The question for SiGe15 (P3m1) is at which biaxial strain in the (0001) plane its strain normal to the plane reaches -0.88 %, within 0.09 %. We answer it with Tersoff calculations in LAMMPS. The setup allows runs at -2.4, -1.2, +1.2 and +2.4 % only, and nothing in between.

A first run at -2.4 % yields 1.03 %.

Our current value was too high. Physics helps here: a crystal that is stretched in a plane usually gets thinner across it. That fixes the side of the next setting, +1.2 %, and the run there gave -0.44 %.

A straight line through the last two runs reaches the target at about +2.3 %. The nearest setting available is +2.4 %, and it gives -0.86 %.

The value is within the tolerance, and we stopped the search at this point, after three runs in total.